Aim of this series: the pressure giving Sc2InN3 (Immm) a lattice parameter c of 9.626 Å within 0.006 Å, found from runs with PBE in SIESTA. The runs were limited to 0, 2, 4 and 6 GPa. No other settings were possible.

A first calculation at 4 GPa gave 9.640 Å. Since the value was too high and pressure usually shortens the lattice parameters, the setting was moved to 6 GPa. That run gave 9.608 Å. The search ended without a match. The target, 9.626 Å, lay between the results for 4 GPa and 6 GPa, two neighbouring settings, yet both missed it by more than the tolerance. 4 GPa came closest at 9.640 Å. Linear interpolation put the target at roughly 4.9 GPa.